Screening crystals that contain titanium by basal-plane Drude plasma energy

Which of 12 crystals that contain titanium had a basal-plane Drude plasma energy of 4.53 eV, within 0.20 eV? We calculated one candidate after another with r2SCAN in the unnamed code.

Values of volume per atom for all candidates were already available from earlier calculations:

<table>
<tr><th>candidate</th><th>volume per atom (Å³)</th></tr>
<tr><td>Ti2N (CdI2 type)</td><td>12.344</td></tr>
<tr><td>TiMoSi4 (P4/mmm)</td><td>13.663</td></tr>
<tr><td>TiTa2CN2 (P-6m2)</td><td>10.676</td></tr>
<tr><td>ZrTi2N3 (I4/mmm)</td><td>10.493</td></tr>
<tr><td>Ti2Pd (P4/nmm)</td><td>16.250</td></tr>
<tr><td>Ti3CN2 (I4/mmm)</td><td>9.683</td></tr>
<tr><td>HfTiN2 (R-3m)</td><td>10.609</td></tr>
<tr><td>ZrTiGe (I4/mmm)</td><td>18.299</td></tr>
<tr><td>TiTaC (P3m1)</td><td>13.410</td></tr>
<tr><td>MgZr2Ti (P4/mmm)</td><td>21.638</td></tr>
<tr><td>Ti2NbCN2 (I4mm)</td><td>10.159</td></tr>
<tr><td>TiNb2Ru3 (P4/mmm)</td><td>15.289</td></tr>
</table>

We relied on a trend seen earlier for crystals that contain titanium, where those with a larger volume per atom mostly had a lower basal-plane Drude plasma energy.

For the first candidate, Ti3CN2, the basal-plane Drude plasma energy came out as 6.76 eV. To bring the value down, we picked TiNb2Ru3, with a larger volume per atom of 15.289 Å³, and obtained 5.43 eV. A linear estimate from the last two results gave a volume per atom of about 19.083 Å³. The closest remaining candidate was ZrTiGe (18.299 Å³), which gave 4.45 eV. It met the target of 4.53 eV, so no further crystals were examined.